The question here is which of 12 crystals of three elements has a longitudinal speed of sound of 4.634 km/s, to within 0.200 km/s. I calculated the longitudinal speed of sound of the candidates one after another with PBEsol, using VASP. Table 1 lists the volume per atom of each candidate, taken from earlier calculations.

```
candidate         structure  volume per atom (Å³)
VWN2                   Pmm2                   9.3
KPbF3      cubic perovskite                  21.7
CdTeO4               Pmn2_1                  14.7
Al5As4P               I-4m2                  22.4
GeSnS4                  I-4                  25.4
Cs3Br2Cl              P-3m1                  36.9
BaCu2Se2             I4/mmm                  20.6
LiInO2             P4_12_12                  13.5
ZrHf3N4                Cmmm                  11.4
BaBe2As2             I4/mmm                  19.2
ZnSiO3                 Pnma                   8.3
Ga3NiRu2              P-3m1                  12.9
```

Among crystals of three elements, a larger volume per atom has in earlier calculations mostly gone together with a lower longitudinal speed of sound, and I relied on this to choose the next candidate.

My first calculation was for ZrHf3N4, giving 6.356 km/s.

The result lies above the target, which calls for a larger volume per atom. I took BaBe2As2, at 19.2 Å³, and its calculation gave 4.749 km/s.

This matches the target of 4.634 km/s within the tolerance, so the search ended here after two runs.